Finding a crystal with a given formation energy among crystals of space group P-31m

The question is this. Which of 12 crystals of space group P-31m has a formation energy of -0.961 eV/atom, within 0.060 eV/atom? The formation energy is calculated for one candidate at a time, with PBE+U in VASP.

We already know the mean atomic mass of all candidates. It is listed below.

| candidate | mean atomic mass (u) |
|---|---|
| K2Mn4O7 | 32 |
| K2Ni2Si2O7 | 28 |
| Mn2Cu5O6 | 40 |
| Cs2Ni4O7 | 47 |
| K2Ni2Sn2O7 | 42 |
| K2Fe4O7 | 32 |
| K2Mn2Ge2O7 | 34 |
| Na2Mn2Ge2O7 | 32 |
| Mn2Au5O6 | 92 |
| Rb2Ni2Si2O7 | 35 |
| Mn2Ag5O6 | 57 |
| K2Mn2Si2O7 | 27 |

For crystals of space group P-31m, earlier results indicate that the mean atomic mass and the formation energy tend to rise together. This informs which candidate to try. A first calculation, for K2Ni2Si2O7, gives a formation energy of -2.348 eV/atom. The value is too low. A higher mean atomic mass is called for, so Mn2Ag5O6 comes next (57 u). The result is -0.992 eV/atom. This meets the target. The value for Mn2Ag5O6 is -0.992 eV/atom, close enough to -0.961 eV/atom. The search took two runs.